At which volume per atom does the pressure of Ta2Si (antifluorite) come to −6.2 GPa? The answer is found by calculations with PBEsol in VASP 6.6.1. A deviation of up to 1.0 GPa is accepted. Calculations are restricted to the settings 16.66, 17.902, 18.337 and 18.618 Å³.

The starting setting is 18.337 Å³. The calculated value there is −3.9 GPa.

The current value is too high. It is known that a smaller volume means a higher pressure. The search therefore moves to 18.618 Å³, which gives −6.3 GPa.

The result is close enough to the target. The search finishes after two runs.

Interpolation gives about 18.606 Å³ as the setting for exactly −6.2 GPa.